Screening of crystals that contain sulfur by density of states near the Fermi level

We search 8 crystals that contain sulfur for a density of states near the Fermi level of 0.55 states/eV per atom, within 0.01 states/eV per atom, calculating one candidate at a time with LDA in CP2K.

For each candidate, the mean nearest-neighbour distance from earlier calculations is given in the table.

```json
[
  {"candidate": "RbCu4S3", "structure": "P4/mmm", "mean nearest-neighbour distance (Å)": 2.4175},
  {"candidate": "Ga2TeS", "structure": "P4/mmm", "mean nearest-neighbour distance (Å)": 2.7514},
  {"candidate": "Ge3SnS4", "structure": "Pmmm", "mean nearest-neighbour distance (Å)": 2.6625},
  {"candidate": "ZnCdSeS", "structure": "Amm2", "mean nearest-neighbour distance (Å)": 2.5255},
  {"candidate": "CuS2", "structure": "R-3m", "mean nearest-neighbour distance (Å)": 2.3097},
  {"candidate": "Ni2TeS", "structure": "R3m", "mean nearest-neighbour distance (Å)": 2.2886},
  {"candidate": "CdSnS2", "structure": "P4/mmm", "mean nearest-neighbour distance (Å)": 2.7617},
  {"candidate": "CuSnS2", "structure": "P4mm", "mean nearest-neighbour distance (Å)": 2.4043}
]
```

Earlier results for crystals that contain sulfur show that those with a larger mean nearest-neighbour distance mostly have a lower density of states near the Fermi level. This trend guides the choice of candidates. For the first candidate, CuSnS2, the density of states near the Fermi level comes out as 0.33 states/eV per atom. The value is too low, so we turn to Ni2TeS, whose mean nearest-neighbour distance is smaller at 2.2886 Å. Its result is 0.58 states/eV per atom. From a straight line through the two latest results, the target corresponds to a mean nearest-neighbour distance of roughly 2.3025 Å. Among the remaining crystals, CuS2 (2.3097 Å) is closest. Its result is 0.56 states/eV per atom. This crystal satisfies the tolerance and is the one looked for, and the search concludes after three runs.